Out of 9 crystals of space group R3m, I looked for one with a minimum optical phonon frequency of 111.6 cm⁻¹, within 5.0 cm⁻¹. Each candidate was calculated in turn using PET-MAD-S 1.6 in UPET.

The following table shows the volume per atom of each candidate, which was obtained in earlier calculations.

```
candidate   volume per atom (Å³)
NbWC                       13.18
Zn2Cd2HgS5                 23.11
ZrMoCN                     11.33
NaAsBrN                    17.36
HfTi3CN3                   10.28
Si6SnC7                    11.16
Si3Ge5Pb2                  25.37
Hg5Se4S                    29.06
NaAgIBr                    28.10
```

Among crystals of space group R3m, previous results show that the minimum optical phonon frequency is mostly lower where the volume per atom is larger, so the choice was guided by the volume per atom.

1. The search started with NaAgIBr, giving a minimum optical phonon frequency of 48.1 cm⁻¹.
2. The value is below the target, so the next candidate has a smaller volume per atom. This is NaAsBrN (17.36 Å³), which gives 59.4 cm⁻¹.
3. As this is too low, a crystal with a smaller volume per atom was needed, and HfTi3CN3, at 10.28 Å³, gives 114.4 cm⁻¹.

As this falls within the tolerance, this crystal is the one sought, and no further crystals were examined.